**The elastic constant C11 across crystals of space group I-4m2: locating a target value**

Objective: one of 13 crystals of space group I-4m2 with an elastic constant C11 of 79 GPa, to within 10 GPa. Method: LDA in CP2K, one candidate per run. From earlier calculations, the candidates have the following mean nearest-neighbour distances:

| candidate | mean nearest-neighbour distance (Å) |
|---|---|
| Cd3SeS2 | 2.53 |
| GaIn2Sb3 | 2.72 |
| B3PN2 | 1.66 |
| Hg5TeSe4 | 2.66 |
| AlGa2N3 | 1.91 |
| AlGa2P3 | 2.34 |
| AlGa2Sb3 | 2.63 |
| Si4GeSn | 2.39 |
| Al5As2P3 | 2.37 |
| ScBSe3 | 2.28 |
| AlGa2As3 | 2.43 |
| Al2GaSb3 | 2.63 |
| Si2SnC3 | 1.93 |

The selection is guided by earlier results for crystals of space group I-4m2: in these, the elastic constant C11 mostly falls as the mean nearest-neighbour distance rises. Initial candidate: AlGa2N3, with 390 GPa. This is above the target, so the next candidate has a larger mean nearest-neighbour distance: Cd3SeS2, with a mean nearest-neighbour distance of 2.53 Å. It gives 91 GPa. Since the result is too high, the next candidate has a larger mean nearest-neighbour distance. AlGa2Sb3, with 2.63 Å, gives 107 GPa. The rule of thumb fails for AlGa2Sb3, showing that mean nearest-neighbour distance is an incomplete guide. Further candidates are evaluated. The next candidate, Hg5TeSe4, has a larger mean nearest-neighbour distance of 2.66 Å, chosen because the last result was too high. Its result is 81 GPa. This crystal meets the criterion. The search ends after four runs.